Search for the pressure at which SiGe (zinc blende) reaches a target minimum direct gap

It is to be determined at which pressure the minimum direct gap of SiGe (zinc blende) reaches 3.19 eV, within 0.04 eV. This is answered by calculations with HSE06 in VASP 6.6.1. Prior to these calculations, all structures were relaxed with r2SCAN. The available settings are limited to 0, 1.5, 3, 4.5 and 6 GPa, and no runs are possible at other values.

The first run is made at 0 GPa and gives 2.61 eV. Because the first run was placed at the end of the available range and its value was too low, the search is restricted to the settings on one side. The next run uses 1.5 GPa, and 2.81 eV is obtained. A straight line through the last two runs reaches the target at about 4.3 GPa. The nearest available setting, 4.5 GPa, is used next and gives 3.17 eV. With this result inside the tolerance, the search is complete after three runs.